The search covers 10 crystals that contain nitrogen for a band gap of 0.72 eV, within 0.06 eV. Each candidate is run separately with PW91 in Quantum ESPRESSO 7.5. The geometries used here were relaxed with PBEsol beforehand.

Below, the mean atomic mass of each candidate, known in advance.

```
candidate          mean atomic mass (u)
HfMoCN (R3m)                         75
Hf2Nb3CN4 (Immm)                     70
Sc2Al2InN5 (Immm)                    33
TiMoN (I4_1md)                       53
VMo7N8 (P3m1)                        52
YAlGa2N4 (Pm)                        39
InAlN2 (P3m1)                        42
WMoN2 (P3m1)                         77
Sc5InN6 (C2/m)                       35
Y5InN6 (C2/m)                        54
```

Since a higher mean atomic mass has mostly meant a smaller band gap for crystals that contain nitrogen in earlier results, the next candidate is picked by its mean atomic mass.

The search starts with Hf2Nb3CN4, which gives 0.00 eV. Since the result falls short of the target, the next candidate is chosen with a lower mean atomic mass. This is TiMoN, with a mean atomic mass of 53 u, and its calculation yields 0.00 eV. To go up, the next choice is Sc5InN6, whose mean atomic mass of 35 u is lower. It gives 0.74 eV. This crystal is the one the search was looking for.